Our question is at what biaxial strain in its plane the electron affinity of BiCl3 (single layer) reaches 4.22 eV, allowing a tolerance of 0.01 eV. To answer it, we run calculations with PBEsol in VASP. Only -2.4, -1.2, 0, +1.2 and +2.4 % are available as settings for the runs, and any answer must be chosen from among them.

The first run is made at 0 % and gives a value of 4.32 eV. This is too high, but from a single run we cannot yet tell which way to go, so we make a second run at +1.2 %. It gives 4.39 eV. If we draw a straight line through the two most recent results, it meets the target near −1.7 %. We therefore run at −1.2 %, the closest available setting, and get 4.26 eV. Using a straight line through the last two points, we estimate that the target lies at about −1.9 %. The run at −2.4 %, the nearest available setting, yields 4.20 eV. The search stops at this point because the target 4.22 eV falls between the results of the neighbouring settings −2.4 % and −1.2 %, and both lie outside the tolerance. The closer one is −2.4 %, giving 4.20 eV. Interpolating along a straight line between the two results places the target at about −2.0 %.